## Tuning the lattice parameter a of MgTi2NiO6 (R3) by pressure

Exercise: at which pressure does the lattice parameter a of MgTi2NiO6 (R3) reach 5.044 Å, within 0.003 Å? Calculations with rigid-ion Morse in LAMMPS answer this. The available settings are limited to 0, 2.5, 5 and 7.5 GPa.

Run 1, at 0 GPa, gives 5.086 Å.

So far the result is too high, and pressure usually shortens the lattice parameters. This points to 5 GPa, which gives 5.046 Å. The result meets the target 5.044 Å within the tolerance, so no further run is needed.